Looking through films that contain tin for a suitable surface energy

The task is to find which of 13 films that contain tin comes to a surface energy of 1.120 J/m², allowing 0.040 J/m². The candidates are calculated with MACE-MPA-0 in MACE, one at a time. For each candidate, the mean nearest-neighbour distance has been calculated before, and the values are given in the table below.

| candidate | crystal structure | film | mean nearest-neighbour distance (Å) |
|---|---|---|---|
| CaZrCu2Sn2(11-20) | R3m | 6.7 Å | 2.698 |
| FeRu2Sn(110) | Heusler | 6.5 Å | 2.651 |
| Ni3Sn(100) | Pmmn | 4.2 Å | 2.528 |
| InSn(110) | P4/mmm | 11.7 Å | 3.273 |
| CaSn(010) | Cmcm | 22.9 Å | 3.131 |
| SnSe(001) | rock salt | 6.0 Å | 2.724 |
| GeSn2Pb3(010) | Imm2 | 13.9 Å | 2.825 |
| SnO2(110) | Pbcn | 7.3 Å | 2.025 |
| AuPdSn8(010) | C222 | 5.9 Å | 2.822 |
| Ni6Cu2AuSn3(10-10) | P-3m1 | 10.9 Å | 2.521 |
| CaSnO3(11-20) | R-3 | 11.0 Å | 2.108 |
| Sc2Ni2Sn(100) | P4/mbm | 10.7 Å | 2.614 |
| CoSn(10-10) | P6/mmm | 10.7 Å | 2.549 |

For films that contain tin, previous calculations suggest that a larger mean nearest-neighbour distance usually goes together with a smaller value of the surface energy. The search made use of this trend.

1. The search starts with AuPdSn8(010), which gives 0.335 J/m².
2. The value is too low. The next choice is therefore CaSnO3(11-20), which has a smaller mean nearest-neighbour distance of 2.108 Å, and its result is 1.139 J/m².

With this value inside the tolerance, this crystal is the one that was looked for.